At what pressure does BaO (rock salt) reach a lattice parameter a of 5.3847 Å, to within 0.0080 Å? Calculations with AFQMC in the unnamed plane-wave code can settle this. For this one, runs can be done at 0, 2, 4 and 8 GPa and nowhere in between.

The run at 4 GPa is the starting point, and it yields 5.4503 Å.

The value so far is too high. Since pressure usually shortens the lattice parameters, the next setting to try is 8 GPa, and that gives 5.3811 Å.

That meets the target within the tolerance, and the search ends here.

For exactly 5.3847 Å, interpolation between the runs gives about 7.79 GPa.